## Screening crystals of space group P-4m2 by elastic constant C44

We look for an elastic constant C44 of 67 GPa, to within 4 GPa, among 15 crystals of space group P-4m2, calculating the candidates one by one with MACE-MPA-0 in MACE 0.3.16.

From earlier calculations, the volume per atom of each candidate is already known, and the table below lists these values.

```
candidate	volume per atom (Å³)
Ga3BP2N2	13.8
NiPd2PtGe2	15.0
Co3Cu3Sb2	13.5
AlIn2TlSb4	34.9
Fe3Co2Cu7	11.9
InAu2Sn2Sb	26.1
AlInAs2	26.3
TaSnC2	15.6
Nb2Co3Ir3	13.8
GaBP2	15.6
MnFeNi3Pt3	13.3
KYMgN2	21.1
ZnCuO2	12.1
MgZnCd2O4	14.5
Al2GaIn3As6	26.5
```

Within crystals of space group P-4m2, earlier results show the volumes per atom and elastic constants C44 mostly moving in opposite directions, with a larger volume per atom usually meaning a lower elastic constant C44. This is what guides our choice. The first candidate is TaSnC2, and its elastic constant C44 comes out as 39 GPa. Since this falls short, the next candidate should have a smaller volume per atom. We take Fe3Co2Cu7, with 11.9 Å³, and get 95 GPa. That is too high, so next comes a crystal with a larger volume per atom: NiPd2PtGe2, whose volume per atom is 15.0 Å³. It gives 28 GPa. From the last two results, a straight line reaches the target at a volume per atom of about 13.2 Å³. We take MnFeNi3Pt3 (13.3 Å³), the nearest remaining candidate, and get 114 GPa. Going by a linear estimate through the last two results, the target lies at a volume per atom near 14.2 Å³. Among the remaining crystals, MgZnCd2O4 is closest with 14.5 Å³, and it gives 40 GPa. The value is too low. Ga3BP2N2 has a smaller volume per atom, namely 13.8 Å³, so it comes next, giving 67 GPa. This is the crystal we were looking for, and the search ends here.